**Search over strain along [010] under uniaxial stress for a target uniaxial stress of GaIn3SbP3 (Pm)**

To find out which strain along [010] under uniaxial stress brought the uniaxial stress of GaIn3SbP3 (Pm) to −0.8 GPa (within 0.1 GPa), I did a series of calculations in UPET with PET-MAD-S 1.6. Runs were possible at -1, -0.5, +0.5 and +1 % and at no other settings.

The starting point was +1 %, and the run there gave 0.7 GPa. The result so far was too high, and more stretching needs more tensile stress. That pointed to +0.5 % as the next setting, which gave 0.3 GPa. A linear estimate from the previous two points gave about −0.88 %. I ran the nearest available setting, −1 %, which gave −0.8 GPa. That matched the target of −0.8 GPa within the tolerance, so I stopped.